# Finding the biaxial strain in the (111) plane that gives MnCoSn2 (Heusler) the wanted density of states near the Fermi level

At which biaxial strain in the (111) plane does MnCoSn2 (Heusler) have a density of states near the Fermi level of 1.142 states/eV per atom? We accept a deviation of 0.040 states/eV per atom. The calculations use PBEsol in VASP. Pick the setting from this list: -2.4, -1.6, -0.8 and 0 %. Other values cannot be run.

At -0.8 %, the first run gives 1.266 states/eV per atom. The value is too high. We do not yet know the direction. A second run at 0 % gives 1.482 states/eV per atom.

From the last two runs, a straight line points to about -1.26 %. We use -1.6 %, the nearest available setting. The result is 1.139 states/eV per atom. That meets the target of 1.142 states/eV per atom. No more runs are needed.

The following table gives each run from the steps above, in the order they were made.

```
strain (%),DOS within 0.2 eV of the Fermi level (states/eV per atom)
-0.8,1.266
0,1.482
-1.6,1.139
```